### Searching crystals that contain sulfur for a given effective hole mass

This search looks for a crystal with an effective hole mass of 0.497 mₑ, within 0.010 mₑ, among 11 crystals that contain sulfur. The effective hole mass is calculated with LDA in SIESTA, one candidate at a time.

The following table lists the minimum direct gap of each candidate. These values come from earlier calculations.

```
candidate	minimum direct gap (eV)
In2SeS (P-3m1)	0.5
Ga2In2SeS3 (Cm)	0.8
Sn4TeSeS2 (Pm)	0.7
Mg5Se4S (Immm)	1.8
Al2GaInS6 (P-3m1)	1.0
Al4TeSe2S (P3m1)	1.3
CdS (P6_3mc)	1.2
ZrHf2S6 (C2/m)	0.7
Tl4SnS4 (P-43m)	1.0
ZnCdHgS3 (P3m1)	0.6
Zn6Te5S (P31m)	1.2
```

In earlier results for crystals that contain sulfur, the minimum direct gap and the effective hole mass mostly rise together. Candidates with a larger minimum direct gap are therefore expected to have a larger effective hole mass. This guides the choice. CdS is calculated first. It gives 0.300 mₑ. This result is too low. The next candidate therefore has a larger minimum direct gap. It is Mg5Se4S, with a minimum direct gap of 1.8 eV. Its result is 0.576 mₑ. The value is too high. Al4TeSe2S is calculated next, because its minimum direct gap of 1.3 eV is smaller. The result is 0.302 mₑ. The interval for the wanted minimum direct gap is now bounded by 1.3 eV and 1.8 eV. This interval follows from the results so far and the search rule. No untried candidate lies inside it, so the search ends here. In total, three runs were made. The nearest value came from Mg5Se4S, at 0.576 mₑ.